Task: find the pressure at which Hf2Pb2N3F3 (Pmmm) has a density of 10.0 g/cm³ (tolerance 0.1 g/cm³). Calculations are run with PBE in SIESTA 5.4.2. No settings other than 0, 4, 8, 12 and 16 GPa can be run.

At 4 GPa, 9.8 g/cm³ is obtained. Result so far: too low. It is known that pressure raises the density. Accordingly, 8 GPa was run next and gave 10.1 g/cm³. At 8 GPa, 10.1 g/cm³ lies within the tolerance. The search ends after two runs. The interpolated setting for 10.0 g/cm³ is about 6.67 GPa.